# Finding the pressure that gives Y2InN3 (P-3m1) a chosen density

The aim is to find the pressure for which Y2InN3 (P-3m1) has a density of 7.2 g/cm³, with a tolerance of 0.1 g/cm³. Each run is a calculation with r2SCAN in the unnamed plane-wave code. Keep in mind that runs exist for 0, 5, 10 and 15 GPa only.

The first run, at 0 GPa, gives 6.6 g/cm³.

The value so far is too low. Since pressure raises the density, the next run moves to 5 GPa, which gives 6.8 g/cm³.

From a linear estimate based on the last two runs, the target should lie at about 15.0 GPa. Running at 15 GPa, the closest available setting, gives 7.2 g/cm³.

With this result the target of 7.2 g/cm³ is met, and the search ends.